Volume per atom of crystals of space group P1: selection of a candidate

Which of 10 crystals of space group P1 has a volume per atom of 14.85 Å³, within 0.70 Å³? Candidates are calculated one at a time with r2SCAN in the unnamed code.

The following table gives the known mean atomic mass of every candidate.

```
candidate       mean atomic mass (u)
Y2Al2GaInN6                     41.7
Al3Ga2InAs6                     65.4
Si3SnSe7S                       65.7
SiO2                            20.0
Mg2Cd2HgTe2Se3                  96.6
Si9Ge3N16                       24.8
Ta5NbC2N                       115.1
Ga6In6Sb9AsP2                   97.5
Al2Ga2SiGeO10                   28.4
YSc2Al2InN6                     36.0
```

The choice was guided by earlier results for crystals of space group P1, in which a higher mean atomic mass mostly comes with a larger volume per atom.

1. For the first candidate, Al3Ga2InAs6, the result is 23.68 Å³.
2. Too high a value calls for a lower mean atomic mass. The next candidate, Si9Ge3N16 with 24.8 u, gives 10.91 Å³.
3. A straight line through the last two results puts the target at a mean atomic mass of about 37.3 u. Of the crystals left, YSc2Al2InN6 comes nearest, at 36.0 u, and gives 13.47 Å³.
4. From the last two results, a linear estimate gives roughly 42.0 u for the mean atomic mass. The candidate left that comes nearest is Y2Al2GaInN6 (41.7 u). It gives 13.54 Å³.

Based on the results and the rule used to guide the search, the crystal sought should have a mean atomic mass between 41.7 u and 65.4 u. None of the remaining candidates falls within these limits, so the search was stopped. The nearest value came from Y2Al2GaInN6 (13.54 Å³).